### Picking a candidate from germanium vacancies in crystals that contain germanium by defect formation energy

Among 13 germanium vacancies in crystals that contain germanium, we want one whose defect formation energy is 2.759 eV, within 0.400 eV. The defect formation energy is calculated for each candidate in turn, with PBE in the unnamed code.

Here is the outward shift of the neighbours of each candidate, taken from earlier calculations:

```json
[
  {"candidate": "WMoSi2Ge2", "crystal structure": "Amm2", "defect": "Ge vacancy (next to 2 Ge, 2 Mo, 3 Si and 3 W), cell of 35 atoms", "mean outward shift of neighbours (Å)": -0.064},
  {"candidate": "Cr3Fe3Ge2", "crystal structure": "P-6m2", "defect": "Ge vacancy (site 1 of 2), cell of 23 atoms", "mean outward shift of neighbours (Å)": -0.051},
  {"candidate": "Si7Ge4Sn", "crystal structure": "Cm", "defect": "Ge vacancy (site 1 of 4), cell of 23 atoms", "mean outward shift of neighbours (Å)": -0.236},
  {"candidate": "SiGe3", "crystal structure": "Cm", "defect": "Ge vacancy (site 1 of 9), cell of 35 atoms", "mean outward shift of neighbours (Å)": -0.268},
  {"candidate": "GeS", "crystal structure": "–", "defect": "Ge vacancy, sheet, cell of 31 atoms", "mean outward shift of neighbours (Å)": 0.051},
  {"candidate": "GeSn3", "crystal structure": "P-4m2", "defect": "Ge vacancy, −1.6% biaxial strain in the (001) plane, cell of 31 atoms", "mean outward shift of neighbours (Å)": -0.508},
  {"candidate": "Si2GeO6", "crystal structure": "C2", "defect": "Ge vacancy, cell of 35 atoms", "mean outward shift of neighbours (Å)": 0.002},
  {"candidate": "NiPtSiGe", "crystal structure": "Pm", "defect": "Ge vacancy (8-fold site), cell of 31 atoms", "mean outward shift of neighbours (Å)": -0.056},
  {"candidate": "SiGe5N8", "crystal structure": "Pm", "defect": "Ge vacancy (site 4 of 5), cell of 41 atoms", "mean outward shift of neighbours (Å)": 0.007},
  {"candidate": "Si3Ge3N8", "crystal structure": "Pm", "defect": "Ge vacancy (site 2 of 3), cell of 41 atoms", "mean outward shift of neighbours (Å)": 0.044},
  {"candidate": "ZnCdGeSnO6", "crystal structure": "R3", "defect": "Ge vacancy, cell of 39 atoms", "mean outward shift of neighbours (Å)": 0.544},
  {"candidate": "Ta5Ge3", "crystal structure": "I4/mcm", "defect": "Ge vacancy (9-fold site), cell of 31 atoms", "mean outward shift of neighbours (Å)": -0.096},
  {"candidate": "In2Ge2O7", "crystal structure": "Fd-3m", "defect": "Ge vacancy, cell of 43 atoms", "mean outward shift of neighbours (Å)": 0.230}
]
```

For germanium vacancies in crystals that contain germanium, earlier results point to a trend: the outward shift of the neighbours and the defect formation energy mostly rise together. So a larger outward shift of the neighbours suggests a higher defect formation energy, and we pick accordingly.

Our first run is on the Ge vacancy in Si2GeO6, which gives 12.347 eV. That is too high, so we move to a crystal with a smaller outward shift of the neighbours: the Ge vacancy in GeSn3, at -0.508 Å. It gives 1.287 eV. The result is below target, so a larger outward shift of the neighbours is called for. The Ge vacancy in SiGe3 has -0.268 Å and comes out at 2.385 eV. This is the crystal we were looking for, so the search stops after three runs.